Target lattice parameter c for NbTe2 (C2/m) and the pressure that gets there

Runs with PBE+D3(BJ) in the unnamed plane-wave code are used to pin down the pressure at which the lattice parameter c of NbTe2 (C2/m) equals 8.89 Å, to within 0.02 Å. For reference, the available settings are 0, 1.5, 3 and 6 GPa, and no others.

We begin at 0 GPa, which gives 9.21 Å.

Current result too high. Physically, pressure usually shortens the lattice parameters. That points towards 3 GPa, which returns 9.02 Å.

Drawing a straight line through the last two points puts the target near 5.1 GPa. We run the nearest available setting, 6 GPa, and get 8.90 Å.

That is near enough to 8.89 Å. Search finished after three runs.